## Finding the biaxial strain in the (001) plane at which WMoSi4 (P2) attains a chosen density

At what biaxial strain in the (001) plane does WMoSi4 (P2) reach a density of 8.37 g/cm³, within 0.01 g/cm³? I addressed this with a series of PET-OMAD-S calculations in UPET 0.3.1. Calculations can be carried out only at the following settings: -2.4, -1.6, -0.8 and 0 %.

The first run, at 0 %, gave 8.18 g/cm³.

Given that stretching a crystal usually lowers its density, and that the value so far was too low, the appropriate next setting was −1.6 %. At this setting I found 8.37 g/cm³. The result agrees with the target within the tolerance, and the search was complete after two runs.